A search is made among 12 films that contain tungsten for a density of states near the Fermi level of 0.90 states/eV per atom, within 0.03 states/eV per atom. One candidate at a time is calculated, with PBEsol in the unnamed code. The candidates and their mean nearest-neighbour distance, taken from earlier calculations:

| candidate | crystal structure | film | mean nearest-neighbour distance (Å) |
|---|---|---|---|
| Ta3Nb2W5(100) | – | 8 Å, Nb at the surface | 2.6703 |
| TaWMo3(010) | Cm | 4.5 Å | 2.5568 |
| W2B(101) | I4/mcm | 3.6 Å | 2.1629 |
| W2MoSi6(100) | C2/m | 15.6 Å | 2.5609 |
| V3Al2WC2(11-20) | P3m1 | 4.4 Å | 2.1223 |
| TiW2CN2(11-20) | P-6m2 | 5.7 Å | 2.0485 |
| NbWMo(001) | – | 10 Å, Mo at the surface | 2.6972 |
| Ta5W4Mo(101) | P4/mmm | 12.6 Å | 2.6966 |
| WSiGe(100) | I4mm | 4.9 Å | 2.5104 |
| W2MoSi5Ge(010) | Cm | 9.1 Å | 2.5306 |
| WMo2(001) | Fmmm | 6.6 Å | 2.6539 |
| VWO4(100) | Cmmm | 6.6 Å | 1.8539 |

The choice was guided by earlier results for films that contain tungsten: where the mean nearest-neighbour distance is larger, the density of states near the Fermi level is mostly higher as well.

The search starts with Ta3Nb2W5(100), for which a density of states near the Fermi level of 1.03 states/eV per atom is obtained. Too high. Next comes W2MoSi6(100), whose mean nearest-neighbour distance is smaller (2.5609 Å). Result: 0.33 states/eV per atom. The last two results, joined by a straight line, point to a mean nearest-neighbour distance of about 2.6500 Å. Nearest among those left is WMo2(001) (2.6539 Å), which gives 0.94 states/eV per atom. The search ends without a match. From the results so far and the rule of the search, the wanted crystal should have a mean nearest-neighbour distance between 2.5609 Å and 2.6539 Å, but none of the untried candidates falls in that range. The closest result was that of WMo2(001), at 0.94 states/eV per atom.